This protocol describes a search for the pressure at which the band gap of Au2S (Pn-3m) equals 5.28 eV within 0.01 eV. All runs use M05-2X in VASP. The crystal structures had been relaxed with HSE06 before these calculations. For this question, only the settings 0, 1, 2 and 4 GPa are open to us in the runs.

We start at 4 GPa and obtain 5.13 eV.

Because the opening run was made at an extreme setting and already gave a value that is too low, the search can only move in one direction. We continue with 1 GPa, which yields 5.28 eV. Since this value is within the tolerance, we stop here, after two runs.